This search determined the share of As replaced by Se at which the lattice parameter c of ZnSnAs2 (R3m) equalled 20.65 Å within 0.01 Å, using PBE in VASP 6.6.1. Calculations could be carried out only at 0, 7.14, 12.5 and 25 %.

Starting at 7.14 %, the calculation returned 20.62 Å. With the result too low and no direction yet known, the next run was placed at 0 %. It gave 20.58 Å.

The straight line through the two most recent results crossed the target near 12.5 %. At 12.5 %, the nearest available setting, the result was 20.69 Å. 7.14 % and 12.5 % were neighbouring settings, and the target of 20.65 Å lay between their results, but neither result was within the tolerance. The closer one came from 7.14 %, with 20.62 Å. A straight line between the two results reached 20.65 Å at about 9.4 %.

The table below gives every run described above, in the order of execution.

```
share replaced (%)  c (Å)
7.14                20.62
0                   20.58
12.5                20.69
```